# Screening crystals of three elements for a chosen value of the formation energy

This section seeks, among 8 crystals of three elements, one whose formation energy is -0.86 eV/atom within 0.03 eV/atom. Each candidate is calculated in turn with r2SCAN in VASP 6.6.1. Listed in the following table is the mean nearest-neighbour distance of each candidate, as obtained in earlier calculations.

```json
[
  {"candidate": "AlIrMo6 (P-4m2)", "mean nearest-neighbour distance (Å)": 2.54},
  {"candidate": "BaPd3O4 (Cmmm)", "mean nearest-neighbour distance (Å)": 2.13},
  {"candidate": "Co3NiSi2 (Pm)", "mean nearest-neighbour distance (Å)": 2.30},
  {"candidate": "Cu3AsSe4 (I-42m)", "mean nearest-neighbour distance (Å)": 2.39},
  {"candidate": "Al2SiO5 (Cmcm)", "mean nearest-neighbour distance (Å)": 1.77},
  {"candidate": "Ge2SiN4 (Pm)", "mean nearest-neighbour distance (Å)": 1.79},
  {"candidate": "Zr5CdPb3 (P6_3/mcm)", "mean nearest-neighbour distance (Å)": 2.97},
  {"candidate": "MgPbSe2 (R-3m)", "mean nearest-neighbour distance (Å)": 2.86}
]
```

For crystals of three elements, earlier results indicate that a larger mean nearest-neighbour distance usually comes with a higher formation energy. The search uses this as a guide. The first candidate is Cu3AsSe4, with a formation energy of -0.20 eV/atom. The result is too high, so the next candidate should have a smaller mean nearest-neighbour distance: BaPd3O4, at 2.13 Å, which gives -1.05 eV/atom. Drawing a straight line through the last two results places the target near a mean nearest-neighbour distance of 2.19 Å. The closest remaining candidate is Co3NiSi2, with 2.30 Å, which yields -0.40 eV/atom. After three runs, the search ends without a match. Going by the results so far and the rule that guided the search, the wanted crystal should have a mean nearest-neighbour distance between 2.13 Å and 2.30 Å, yet none of the untried candidates falls in that range. The closest result was that of BaPd3O4, with -1.05 eV/atom.